The question is which of 12 crystals of two elements has a maximum zone-centre phonon frequency without LO shift of 186.3 cm⁻¹, within 20.0 cm⁻¹. To answer it, the maximum zone-centre phonon frequency without LO shift is calculated with GAM in VASP 6.6.1, one candidate after the other. For every candidate, the mean atomic mass is known in advance and given below.

| candidate | mean atomic mass (u) |
|---|---|
| Y2O3 (P-3m1) | 45.16 |
| PtSi2 (fluorite) | 83.75 |
| VGa (Cmcm) | 60.33 |
| NiSi2 (fluorite) | 38.29 |
| Sc2O3 (C2/m) | 27.58 |
| RuO2 (rutile) | 44.36 |
| MgO2 (Pa-3) | 18.77 |
| TaPt2 (I4/mmm) | 190.37 |
| Sc2S3 (C2/m) | 37.22 |
| TaPt (CsCl type) | 188.01 |
| Pt2Mo (I4/mmm) | 162.04 |
| NbPt (CsCl type) | 143.99 |

Earlier results indicate that, for crystals of two elements, the maximum zone-centre phonon frequency without LO shift is mostly lower where the mean atomic mass is higher. The choice of candidates follows this pattern. Calculating RuO2 first gives a maximum zone-centre phonon frequency without LO shift of 639.8 cm⁻¹. The result lies above the target. The next candidate therefore has a higher mean atomic mass: Pt2Mo, at 162.04 u, which gives 182.7 cm⁻¹. This is the crystal that was sought, and no further candidates need to be checked.